For YTaO4 (I-4m2), the aim is to find the biaxial strain in the (001) plane at which the band gap becomes 2.89 eV, within 0.01 eV. This was done with r2SCAN, using VASP. Keep in mind that we can run it at 0, +0.8, +1.6 and +2.4 %, and at no other setting.

The first run, at +0.8 %, gave 2.95 eV.

That is too high, and from one run alone it isn't clear which way to go, so the second run was at +1.6 %. It gave 2.89 eV. This result is close enough to 2.89 eV, so no further runs are needed. The search took two runs in total.